The aim is to find, among 16 films that contain titanium, a crystal whose density of states near the Fermi level is 0.57 states/eV per atom within 0.03 states/eV per atom. We calculate one candidate after another, using PBE in Quantum ESPRESSO. Before starting, we gather the mean nearest-neighbour distances of the candidates from earlier calculations, as shown in the table below.

```
candidate        crystal structure                    film  mean nearest-neighbour distance (Å)
Ti2NbCN2(10-10)              P-3m1                   7.9 Å                                2.027
TiAl2Cu(100)                  Imm2                   5.5 Å                                2.579
TiAl4(001)                    C2/m                  10.2 Å                                2.718
TiMo2N3(101)                     –  8 Å, Ti at the surface                                1.957
Ti2N(001)                 I4_1/amd                   4.4 Å                                2.097
TiCo(110)                CsCl type                  10.5 Å                                2.504
TiN(110)                 rock salt                   9.0 Å                                2.050
ZrTi3N4(11-20)                R-3m                   6.1 Å                                2.022
TiNiSi(100)                   Pnma                   6.2 Å                                2.358
TiNbCN(110)                 P4/mmm                   4.4 Å                                2.091
Ti5C2N3(100)                  C2/m                   8.7 Å                                2.012
Ti2CoNiSi2(100)             Pmn2_1                   3.7 Å                                2.328
Ti2Ru2SiC(001)                   –   7 Å, C at the surface                                2.187
TiW(010)                      Cmmm                   9.1 Å                                2.688
TiTaSi4(001)                     –  9 Å, Ta at the surface                                2.556
TiNbN2(11-20)                 P3m1                   6.4 Å                                1.938
```

For films that contain titanium, earlier results suggest that the density of states near the Fermi level is mostly higher where the mean nearest-neighbour distance is larger. We let this guide the search. TiTaSi4(001) goes first, with a density of states near the Fermi level of 0.70 states/eV per atom. The result is above the target, so we pick a crystal with a smaller mean nearest-neighbour distance. TiCo(110), at 2.504 Å, gives 0.84 states/eV per atom. TiCo(110) takes us further from the target, which the rule of thumb does not predict. The mean nearest-neighbour distance alone does not decide the outcome, so the search goes on. To bring the result down, we choose Ti2Ru2SiC(001), whose mean nearest-neighbour distance is smaller at 2.187 Å. The calculation gives 0.70 states/eV per atom. The value is too high. TiN(110) has a smaller mean nearest-neighbour distance, namely 2.050 Å, so it comes next, giving 0.40 states/eV per atom. A linear estimate from the last two results places the target near a mean nearest-neighbour distance of 2.128 Å. The closest remaining candidate is Ti2N(001), at 2.097 Å, which gives 0.58 states/eV per atom. With this result inside the tolerance, the search has found its crystal after five runs.